## The pressure required for a chosen mean nearest-neighbour distance in Li6SeC (P-6m2)

The mean nearest-neighbour distance of Li6SeC (P-6m2) depends on the pressure. We seek the setting that gives 2.110 Å, within 0.007 Å, using calculations with PET-OMAD-S in UPET 0.3.1. The search is restricted to the settings at which runs can be performed, namely 0, 3, 6 and 12 GPa.

We begin at 0 GPa, which yields 2.184 Å.

Because pressure usually brings the atoms closer together, a result that is too high tells us on which side of the current setting to look. The next run uses 6 GPa and yields 2.106 Å.

The result is within the tolerance, so the target of 2.110 Å is met and no further runs are needed.